Which of 12 films that contain tin has a surface energy of 1.779 J/m², within 0.070 J/m²? To answer this, we calculate the surface energy with r2SCAN in VASP 6.6.1, one candidate at a time.

For each candidate, the mean nearest-neighbour distance is known from earlier calculations:

| candidate | crystal structure | film | mean nearest-neighbour distance (Å) |
|---|---|---|---|
| Cs2SnBr6(111) | Fm-3m | 12.5 Å | 2.893 |
| PtSn(10-10) | NiAs type | 7.1 Å | 2.687 |
| Sn3TeSeS(11-20) | P3m1 | 8.5 Å | 2.732 |
| Ge3Sn2C(11-20) | P3m1 | 7.9 Å | 2.277 |
| AuSn(110) | CsCl type | 9.9 Å | 2.956 |
| Si2GeSnC2(11-20) | P3m1 | 5.2 Å | 1.951 |
| SnSe(001) | rock salt | 12.0 Å | 2.715 |
| SnO2(101) | rutile | 8.0 Å | 2.030 |
| SnSiO4(100) | Pmn2_1 | 4.4 Å | 1.729 |
| BaSn3(0001) | P6_3/mmc | 5.4 Å | 3.192 |
| Sn4PbSe5(100) | I4/mmm | 8.5 Å | 2.785 |
| Sn3N4(0001) | P6_3/m | 3.4 Å | 2.013 |

Since earlier results for films that contain tin show that a larger mean nearest-neighbour distance mostly goes with a lower surface energy, we can use the mean nearest-neighbour distance to guide the choice.

For the first candidate, Cs2SnBr6(111), the surface energy is 0.080 J/m². As the value falls short of the target, a crystal with a smaller mean nearest-neighbour distance is chosen next. This is SnSiO4(100), at 1.729 Å, and the result is 1.809 J/m². This matches the target within the tolerance, so this crystal is the one we were looking for.